## Screening crystals of space group Amm2 that contain oxygen for a target band gap

This search looks for a band gap of 2.8 eV, within 0.1 eV, among 9 crystals of space group Amm2 that contain oxygen. Each candidate is calculated in turn, using WC in Quantum ESPRESSO. Before these calculations, all structures had been relaxed with PBE.

The mean atomic mass is already known for each candidate:

| candidate | mean atomic mass (u) |
|---|---|
| Sr2HfTiO6 | 49.76 |
| RbLaZr2O6 | 50.28 |
| CsLaZr2O6 | 55.03 |
| NaZr2BiO6 | 51.04 |
| BaSn2PbO6 | 67.79 |
| Ba2TiSnO6 | 53.72 |
| SrSn2PbO6 | 62.82 |
| KScZr2O6 | 36.25 |
| KLaZr2O6 | 45.64 |

For crystals of space group Amm2 that contain oxygen, earlier results link the two properties. Those with a higher mean atomic mass mostly have a smaller band gap. The next candidate is chosen on this basis.

The first candidate is SrSn2PbO6. Its band gap comes out as 0.9 eV.

Too low. We pick a candidate with a lower mean atomic mass, KLaZr2O6 (45.64 u). The result is 3.2 eV.

A straight line through the last two results points to a mean atomic mass of about 48.63 u. So Sr2HfTiO6, with 49.76 u, is next. This gives 2.8 eV.

This crystal is the match. The search took three runs.